Finding a crystal with the right formation energy among crystals of space group C222 that contain oxygen

Which of these 14 crystals of space group C222 that contain oxygen has a formation energy of -3.277 eV/atom? We accept anything within 0.090 eV/atom and check candidates one by one with MACE-MPA-0 calculations in MACE 0.3.16. The table below lists the mean nearest-neighbour distance for each candidate, taken from earlier calculations.

```
candidate  mean nearest-neighbour distance (Å)
Ge2CO6                                  1.5565
Zr2GeO6                                 1.8569
Ti2GeO6                                 1.7813
Ge2SnO6                                 1.7732
Zr3HfO8                                 2.0922
ZrTi3O8                                 1.9631
HfGe2SnO8                               1.9503
GePb2O6                                 1.9130
TiSi2O6                                 1.6474
Si2GeO6                                 1.6364
ZrHf2SiO8                               1.9314
ZrHf2TaO8                               2.0482
ZrHf3O8                                 2.0750
Zr2TiSnO8                               2.0301
```

Among crystals of space group C222 that contain oxygen, earlier results show that a larger mean nearest-neighbour distance mostly comes with a lower formation energy. This guides which candidate we try next. We begin with ZrHf3O8. The calculation gives -3.674 eV/atom. With the value below the target, ZrTi3O8 is tried next for its smaller mean nearest-neighbour distance of 1.9631 Å. The result is -3.265 eV/atom. That matches the target of -3.277 eV/atom, and we can stop after two runs.